# Searching crystals that contain phosphorus for a target band gap

Calculations with HSE06 in VASP, made for one candidate at a time, are to find which of 11 crystals that contain phosphorus has a band gap of 1.7 eV, within 0.1 eV. The structures entering these calculations are those obtained earlier by relaxation with PBE.

Below, each candidate is listed with its mean atomic mass, which is already known.

| candidate | structure | mean atomic mass (u) |
|---|---|---|
| Ga2InAs2P | Imm2 | 72.5 |
| GaIn3P4 | P-43m | 67.3 |
| GaIn3As2P2 | P-4m2 | 78.2 |
| GaP | R-3m | 50.3 |
| KPH2 | P2_1/m | 18.0 |
| Sr2HgP2 | Ibam | 87.6 |
| GaInP2 | Pmn2_1 | 61.6 |
| Al3As2P | Cmc2_1 | 43.6 |
| In3SbAsP | P3m1 | 95.4 |
| In2SbP | P-4m2 | 95.6 |
| Ga3BiP2 | I-4m2 | 80.0 |

The choice of candidates rests on earlier results for crystals that contain phosphorus: in these, a higher mean atomic mass usually comes with a smaller band gap.

1. For In2SbP, the first candidate, the calculated band gap is 0.2 eV.
2. Too low a result calls for a lower mean atomic mass. The choice falls on GaInP2, whose mean atomic mass is 61.6 u, and it gives 1.7 eV.

The result agrees with 1.7 eV within the tolerance, which identifies this crystal as the one sought.